# Finding the biaxial strain in the (10-10) plane that gives Si9Ge5 (R3m) the wanted volume per atom

Here we search for the biaxial strain in the (10-10) plane that gives Si9Ge5 (R3m) a volume per atom of 20.63 Å³, within 0.03 Å³. Each run is a calculation with PBEsol in the unnamed plane-wave code. We can only run the calculations at the following settings: -1, -0.5, 0, +0.5 and +1 %. Values in between are not available.

For a start, we try 0 %, which gives 20.93 Å³. The current result is too high. We can use what we know, namely that stretching a crystal usually gives it more volume, to pick −0.5 % as the next setting. It gives 20.77 Å³. If we draw a straight line through the last two results, it hits the target at about −0.94 %. We run the nearest available setting, −1 %, and get 20.61 Å³. That is close enough to the target of 20.63 Å³, so the search stops here after three runs.